This brief records a search for the pressure that brings the density of Ca2NbSnO6 (I4/m) to 5.348 g/cm³, to within 0.010 g/cm³, using PET-MAD-S 1.6 as implemented in UPET. Calculations are available only at the following settings: 0, 2.5, 5 and 7.5 GPa.

Starting at 0 GPa, the value obtained is 5.130 g/cm³. At this stage the result is too low. It is known that pressure raises the density. The search therefore moves to 2.5 GPa, where the value is 5.208 g/cm³. A linear estimate from the last two results places the target near 7.0 GPa. At 7.5 GPa, the closest setting available, the value is 5.353 g/cm³. This meets the target within the tolerance. The search concludes after three runs.

All runs are summarised in the following table in chronological order.

\begin{tabular}{lr}
\hline
pressure (GPa) & density (g/cm³) \\
\hline
0 & 5.130 \\
2.5 & 5.208 \\
7.5 & 5.353 \\
\hline
\end{tabular}